This study searches among 10 crystals of space group C2/c for one with a minimum direct gap of 7.345 eV, to within 0.200 eV, calculating candidates one by one with mBJ in VASP 6.6.1. The calculations start from structures that had previously been relaxed with r2SCAN. The mean atomic mass of each candidate is known beforehand and appears in the table below.

| candidate | mean atomic mass (u) |
|---|---|
| YAl2N3 | 30.82 |
| NaAlSi2O6 | 20.21 |
| Ag3AsS3 | 70.67 |
| NaMgAlO3 | 20.38 |
| AgSbS2 | 73.44 |
| YIn2N3 | 60.09 |
| CaMgSi2O6 | 21.65 |
| YGa2N3 | 45.06 |
| LaBiO4 | 68.65 |
| LuYSi2O7 | 39.28 |

In earlier results for crystals of space group C2/c, candidates with a higher mean atomic mass have mostly had a smaller minimum direct gap. This is used here to narrow the choice.

1. We begin with NaAlSi2O6, for which the calculation gives 7.762 eV.
2. The result lies above the target, so the next choice is CaMgSi2O6, with a higher mean atomic mass of 21.65 u. This gives 7.325 eV.

This is the crystal the search was looking for, so no further candidates need to be checked.